The following runs, performed with rigid-ion Morse in LAMMPS 22 Jul 2025, seek the pressure that brings the lattice parameter c of MgTiO3 (R-3) to 13.89 Å, with a tolerance of 0.01 Å. Calculations are available only at the following settings: 0, 3, 6 and 9 GPa.

At 0 GPa, the initial calculation yields 14.10 Å. So far the result is too high. It is known that pressure usually shortens the lattice parameters. The search therefore moves to 3 GPa, which yields 13.99 Å. A straight line through the last two runs reaches the target at about 5.7 GPa. The nearest available setting is 6 GPa, which gives 13.89 Å. This value meets the target of 13.89 Å within the tolerance, which concludes the search.